Goal: find the biaxial strain in the (001) plane at which GeO2 (rutile) has a strain normal to the plane of 0.932 %, within 0.200 %. We use r2SCAN calculations in VASP. The data set covers -3, -1.5, +1.5 and +3 % and no other settings.

Run 1 is at -3 %. The result is 2.141 %.

So far the result is too high. We know that a crystal that is stretched in a plane usually gets thinner across it. This points to -1.5 %, which gives 1.034 %.

This is close enough to 0.932 %. The search is complete.